The question here is simple: which biaxial strain in the (001) plane gives Mg6ZnSnSe8 (C2/m) a minimum direct gap of 2.184 eV, to within 0.003 eV? We answer it step by step with HSE06@PBE calculations in GPAW. Note for beginners: the structures were not relaxed with the same method. That step was done beforehand with PBE. Runs are possible at -3, -2, -1 and 0 %, and at no other settings in between or beyond these.

Our first calculation is at -1 %. The result is 2.179 eV. Too low, then. One run alone does not show the direction, so we also run at -2 %, which gives 2.143 eV. We moved in the wrong direction. Going to the other side, at 0 %, gives 2.186 eV. This is near enough to 2.184 eV, so we stop after three runs. For the record, interpolation between the runs puts exactly 2.184 eV at about -0.29 %.